Task: find the strain along [0001] under uniaxial stress that gives WMoTe4 (P-3m1) a band gap of 0.691 eV, within 0.003 eV. The answer comes from rev-vdW-DF2 calculations done in Quantum ESPRESSO. The available settings are -2, -1, 0, +1 and +2 %, and no others can be run.

The search starts at 0 %. The result is 0.679 eV. The result is too low, but a single run does not show the direction. The next run, at -1 %, gives 0.623 eV. This went the wrong way. The search turns to the other side, at +2 %, which gives 0.700 eV.

Between 0 % and +2 % the value passes the target. A run at +1 % in that range gives 0.692 eV. This result is close enough to the target, so no further run is needed. An interpolation between the runs puts exactly 0.691 eV at about +0.92 %.

The runs above are gathered in one table, in the order of calculation.

```
strain (%),band gap (eV)
0,0.679
-1,0.623
2,0.700
1,0.692
```